Films with (100) faces: looking for a given ionisation energy

Our goal is an ionisation energy of 5.893 eV, within 0.100 eV, among 15 films with (100) faces. We run PBE in the unnamed code on one candidate at a time. Here are the band gaps of the candidates, all from earlier calculations.

```
candidate        crystal structure                   film  band gap (eV)
ZnCd2Se2S(100)               I-4m2                  6.3 Å           1.56
BaLi2GeS4(100)               I-42m                 13.4 Å           2.17
SiO2(100)                   rutile                 10.6 Å           4.59
Al2BN3(100)                 Cmc2_1                  8.9 Å           2.73
Si2GeC(100)                 Pmn2_1                 10.0 Å           0.37
In3Cu5O4(100)                   P2                  4.5 Å           0.45
HfTiO4(100)                   C2/m                 15.4 Å           2.28
Si2SO3(100)                      –  8 Å, S at the surface           0.66
LiLaTiO4(100)               P4/nmm                  5.6 Å           1.88
Y2ScInN4(100)               I4/mmm                  9.5 Å           0.39
InHO2(100)                  Pmn2_1                 10.0 Å           1.53
KLaHf2O6(100)                 Imm2                 11.7 Å           3.72
Lu2Si3N4O3(100)            P-42_1m                  7.6 Å           1.25
HfO2(100)                   Pca2_1                 10.6 Å           4.13
CsAuBr3(100)                I4/mmm                 15.9 Å           1.13
```

For films with (100) faces, earlier results suggest that the band gap and the ionisation energy rise together: a larger band gap mostly means a higher ionisation energy. The choice of candidate follows this rule.

We start with Y2ScInN4(100), which gives 3.431 eV. Too low. We pick Al2BN3(100), whose band gap is larger at 2.73 eV, and obtain 4.893 eV. Drawing a straight line through the last two points, we expect the target near a band gap of 4.33 eV. We pick HfO2(100) (4.13 eV), the nearest remaining, and get 7.008 eV. A linear estimate from the last two results points to a band gap of roughly 3.39 eV. The closest candidate left is KLaHf2O6(100), at 3.72 eV, which gives 5.880 eV. With this result, the crystal we were after has been found.